Our question: which of 10 crystals that contain indium has a band gap of 0.277 eV, within 0.030 eV? We calculate the band gap for one candidate at a time, with PBEsol in Quantum ESPRESSO 7.5. All structures had already been relaxed with PBE. The calculations here used those structures.

To guide the choice, we use the mean atomic mass. It is known for all candidates, as listed below.

\begin{tabular}{lrr}
\hline
candidate & structure & mean atomic mass (u) \\
\hline
BaInF3 & cubic perovskite & 61.8 \\
AlGaIn2N4 & P3m1 & 47.8 \\
Ga2In3Sb2P3 & Cm & 82.0 \\
InAlN2 & R3m & 42.5 \\
GaInN2 & Pmc2\_1 & 53.1 \\
GaIn3N4 & Pm & 58.8 \\
Sc3In2N5 & I4/mmm & 43.5 \\
ScInCdC2 & P-4m2 & 59.2 \\
GaIn2Sb3 & P3m1 & 110.8 \\
ScIn2N3 & Cc & 52.8 \\
\hline
\end{tabular}

Among crystals that contain indium, a higher mean atomic mass mostly goes with a smaller band gap. This guides our choice.

We start with BaInF3. The result is 0.000 eV. To bring the value up, the next candidate has a lower mean atomic mass: Sc3In2N5 (43.5 u). The result is 0.281 eV. This crystal is the one we were looking for.